Finding the strain along [001] under uniaxial stress at which LuVO4 (I4_1/amd) has a desired minimum direct gap

To establish the strain along [001] under uniaxial stress at which the minimum direct gap of LuVO4 (I4_1/amd) equaled 2.913 eV to within 0.005 eV, a series of PBEsol calculations was run in the unnamed code. Only the settings -1.2, 0, +1.2 and +2.4 % were available for the calculations.

At +1.2 %, the initial run resulted in 2.884 eV. The value so far was too low, so a second calculation was performed at 0 % to determine the direction. This gave 2.915 eV. The result was accordingly accepted as matching the target of 2.913 eV, and the search was stopped.